r2SCAN calculations in the unnamed plane-wave code are run one candidate at a time to find which of 15 crystals that contain tellurium has a mean nearest-neighbour distance of 2.4793 Å, within 0.0200 Å. Known values of mean atomic mass for all candidates are as follows.

```
candidate	mean atomic mass (u)
Zn4Cd2TeSe2S3 (Cm)	72
GaInTe3 (P6_3/mmc)	113
Zn2BeTe3 (Imm2)	87
CdHgTeS (R3m)	118
HgTe (P3_221)	164
LiGaTe2 (P3m1)	83
CuGeAsTe (R3m)	85
Cd3Hg2Te5 (R3m)	138
BeCd2Te3 (Imm2)	103
MgSnPb2Te4 (P2/m)	133
HgCdTe2 (Pmn2_1)	142
Ge2BiSbTe5 (Cm)	124
GaCuTeS (Cc)	73
Co3Ni3Sn4Te2S2 (Cm)	82
MgTeH2O5 (C2/c)	26
```

Earlier results for crystals that contain tellurium show that those with a higher mean atomic mass mostly have a larger mean nearest-neighbour distance, and this guides the choice.

1. The search begins with HgCdTe2, which gives 2.8401 Å.
2. Too high. Next comes BeCd2Te3, whose mean atomic mass is lower at 103 u, and it gives 2.5857 Å.
3. A straight line through the last two results puts the target at a mean atomic mass of about 87 u. Of those left, Zn2BeTe3 comes nearest (87 u), and it gives 2.5182 Å.
4. From a linear estimate through the last two results, the target lies near a mean atomic mass of 78 u. The closest remaining candidate is Co3Ni3Sn4Te2S2, at 82 u, giving 2.3519 Å.
5. Too low. Next comes CuGeAsTe, whose mean atomic mass is higher at 85 u, and it gives 2.4382 Å.

The search ends without a match. Based on the results so far and the rule guiding the search, the wanted crystal should have a mean atomic mass between 85 u and 87 u, but none of the untried candidates falls in that range. The closest result was that of Zn2BeTe3, at 2.5182 Å.